A minimum direct gap of 0.668 eV, within 0.100 eV, is the target for a search among 9 crystals that contain aluminium. The calculations use PBEsol in VASP 6.6.1, one candidate after another. Earlier calculations give the formation energy of each candidate:

| candidate | formation energy (eV/atom) |
|---|---|
| LiAlGeO4 (I-4) | -2.3272 |
| Al5SbAs2P2 (Imm2) | -0.3916 |
| MgZnAl4Se8 (F-43m) | -0.8793 |
| YAl5N6 (P2/m) | -1.3127 |
| Al2GaInAs3P (Amm2) | -0.3345 |
| Al2Ga2InAs5 (Imm2) | -0.3253 |
| LuAl2GaO6 (R3) | -2.9460 |
| AlGaIn2Te6 (P1) | -0.2788 |
| Sc2AlGaSb4 (P3m1) | -0.1797 |

The search is guided by a trend seen in earlier results for crystals that contain aluminium: where the formation energy is higher, the minimum direct gap is mostly smaller.

The calculation for Sc2AlGaSb4 comes first and yields 0.552 eV. The result is too low. A crystal with a lower formation energy follows, Al2Ga2InAs5 at -0.3253 eV/atom, and gives 0.645 eV. This crystal meets the target of 0.668 eV within the tolerance and is the one that was looked for.